We searched among 8 crystals of space group P4/mmm for one with a maximum zone-centre phonon frequency without LO shift of 244 cm⁻¹, within 40 cm⁻¹, calculating the maximum zone-centre phonon frequency without LO shift with PBE in Quantum ESPRESSO for one candidate at a time.

Values of the mean nearest-neighbour distance for all candidates are available from earlier calculations and are listed below.

| candidate | mean nearest-neighbour distance (Å) |
|---|---|
| V2CN | 2.07 |
| CdPbI4 | 3.36 |
| TiTaRu2 | 2.69 |
| AlCu | 2.61 |
| YHF2 | 2.16 |
| TaNbCN | 2.22 |
| PtW | 2.74 |
| SiTeH2 | 1.97 |

The choice of candidates was guided by earlier results for crystals of space group P4/mmm, in which a larger mean nearest-neighbour distance mostly goes together with a lower maximum zone-centre phonon frequency without LO shift.

The first candidate, YHF2, gives a maximum zone-centre phonon frequency without LO shift of 1315 cm⁻¹. As the value lies above the target, the search continued with CdPbI4, which has a larger mean nearest-neighbour distance of 3.36 Å and gives 101 cm⁻¹. As the value lies below the target, the search continued with PtW, which has a smaller mean nearest-neighbour distance of 2.74 Å and gives 159 cm⁻¹. This is below the target, so we turned to a crystal with a smaller mean nearest-neighbour distance, namely TiTaRu2 (2.69 Å), which gives 264 cm⁻¹. This candidate is accordingly the crystal in question, which brought the search to an end.